# Finding the share of Se replaced by S at which PtSnSe4 (single layer) reaches a wanted lattice parameter a

This search targets a lattice parameter a of 3.728 Å (within 0.008 Å) for PtSnSe4 (single layer), varying the share of Se replaced by S. All runs use r2SCAN in VASP 6.6.1. Runs can be performed at 0, 25, 50, 75 and 100 %, but not at any intermediate setting.

Starting at 50 %, we obtain 3.692 Å. Too low so far. To see which way to move, we add a run at 0 %, giving 3.773 Å. Fitting a straight line to the last two runs gives about 28 %. Running at 25 %, the nearest setting, yields 3.733 Å. This lies within the tolerance, which completes the search.